## Screening zirconium-doped crystals that contain oxygen for a target change in volume per atom

Using the unnamed code with PBE, we screen 10 zirconium-doped crystals that contain oxygen one by one for a change in volume per atom of 2.20 % within 0.10 %. Each candidate's distance to the site's neighbours, taken from earlier calculations, is listed in the table.

```
candidate  crystal structure                      defect  mean distance to neighbours (Å)
BaSrTi2O6               P4mm  Zr-doped, cell of 30 atoms                             2.09
LuYAl2O6                Imm2  Zr-doped, cell of 40 atoms                             2.24
Na3VO4                 I-42m  Zr-doped, cell of 32 atoms                             1.97
LaYTa2O8                  C2  Zr-doped, cell of 48 atoms                             2.33
Hf5N5O2                 C2/m  Zr-doped, cell of 36 atoms                             2.19
HfO2                  P2_1/c  Zr-doped, cell of 24 atoms                             2.17
VO2                 P4_2/mnm  Zr-doped, cell of 24 atoms                             2.09
Sc3GaO6                  R-3  Zr-doped, cell of 40 atoms                             2.13
ScTaO4                  C2/c  Zr-doped, cell of 24 atoms                             2.24
YScTa2O8                  P2  Zr-doped, cell of 48 atoms                             2.16
```

Guided by earlier results, in which zirconium-doped crystals that contain oxygen with a larger distance to the site's neighbours mostly show a smaller change in volume per atom, the search proceeds accordingly. We start with Zr-doped YScTa2O8, whose change in volume per atom comes out as 0.20 %. This is too low, so a crystal with a smaller distance to the site's neighbours follows: Zr-doped BaSrTi2O6 (2.09 Å), giving 2.25 %. With this result, the crystal matching 2.20 % is found.